At which biaxial strain in the (0001) plane does the volume per atom of W2Se3S (P3m1) reach 19.16 Å³, to within 0.06 Å³? Calculations with rev-vdW-DF2 in VASP 6.6.1 answer the question. The available runs cover -3.6, -2.4, -1.2 and 0 % and nothing in between.

Starting from 0 %, the calculation gives 19.91 Å³. The value so far is too high. Since stretching a crystal usually gives it more volume, the next setting to try is -2.4 %, which gives 19.18 Å³. The value meets the target of 19.16 Å³ within the tolerance. The search is complete after two runs.